Using HSE06 in VASP, we look for the biaxial strain in the (100) plane that brings the strain normal to the plane of YVO4 (I4_1/amd) to -0.581 %, within 0.100 %. The answer has to come from a fixed set of settings, because runs are possible only at -2, -1, +1 and +2 %.

We start with +2 % and obtain -1.097 %. So far the result is too low. We know that a crystal that is stretched in a plane usually gets thinner across it. This points us to +1 %, and the run there gives -0.551 %. This is within the tolerance, so the search stops here.